Locating the share of In replaced by Ga at which InAs (zinc blende) attains a target Debye temperature

For InAs (zinc blende), the share of In replaced by Ga required for a Debye temperature of 214.13 K within 4.00 K is located by successive SevenNet-0 runs in SevenNet 0.13.0. Calculations are available only at the following settings: 0, 25, 50, 75 and 100 %.

The first setting, 75 %, yields 239.27 K. Too high. To determine the trend, a second run is made at 100 %, yielding 264.55 K. A linear fit to the two most recent results places the target near 50 %. At 50 %, the nearest setting available, the result is 223.45 K. Since the previous step was too small, the next setting is 25 %, with 213.74 K. This meets the target of 214.13 K within tolerance, and the search stops. An interpolated value of about 26.0 % corresponds to exactly 214.13 K.